Aim: among 11 crystals of space group Pm, find one with a density of states near the Fermi level of 0.56 states/eV per atom, within 0.02 states/eV per atom. Candidates are calculated one by one with r2SCAN+rVV10 in the unnamed code. All crystal structures had been relaxed with another method, PBEsol, before these runs.

Already known for all candidates is the mean atomic mass:

```
candidate    mean atomic mass (u)
Co2Pt2Si3Ge                 83.11
Ti2PtIrSi4                  74.42
Ti2Pt2Si3Ge                 80.35
SiGe3Sn4                    90.10
Co4Si3Ge                    49.08
Ti2IrRuSi4                  62.67
Ti3Al2Ni3                   46.71
Ge3Sn4Pb                   112.49
Pt4Si3Ge                   117.15
Al4Ni3Pt                    59.89
Pd2Pt2Si3Ge                 94.99
```

Earlier results for crystals of space group Pm show that a higher mean atomic mass mostly goes with a lower density of states near the Fermi level, which guides the choice. Ti3Al2Ni3 comes first. Its density of states near the Fermi level is 0.82 states/eV per atom. This is too high. The next candidate should have a higher mean atomic mass. Ti2PtIrSi4, at 74.42 u, gives 0.40 states/eV per atom. A straight line through the two latest results reaches the target at a mean atomic mass of about 63.86 u. Next is Ti2IrRuSi4, the closest left at 62.67 u, giving 0.55 states/eV per atom. The result for Ti2IrRuSi4, 0.55 states/eV per atom, lies close enough to 0.56 states/eV per atom. This took three runs.